The target is a minimum direct gap of 1.244 eV ± 0.050 eV. Among 12 crystals that contain aluminium, candidates are calculated one by one using optB88-vdW (VASP).

Earlier calculations give the formation energy of each candidate:

```
candidate              formation energy (eV/atom)
BaAlSiH (P3m1)                            −0.5373
AlSiTe (R-3m)                             −0.2999
AlSiS (R-3m)                              −0.7449
YScAlN3 (P3m1)                            −1.7319
YAlO3 (Pnma)                              −3.7222
HfAlAu (half-Heusler)                     −0.5565
AlBN2 (P-6m2)                             −0.6380
AlAgSeS (I2_12_12_1)                      −0.7929
CaAlSiH (P3m1)                            −0.4924
AlSiSe (R-3m)                             −0.5648
SrAlSiH (P3m1)                            −0.5403
AlBAsN (Amm2)                             −0.6251
```

Earlier results for crystals that contain aluminium show that a higher formation energy mostly accompanies a smaller minimum direct gap. This trend guides the choice of candidates.

Initial candidate: YAlO3, with 5.716 eV. This is above the target, so the next candidate has a higher formation energy: CaAlSiH, with a formation energy of −0.4924 eV/atom. It gives 1.279 eV. With this result, the crystal matching the target of 1.244 eV is found.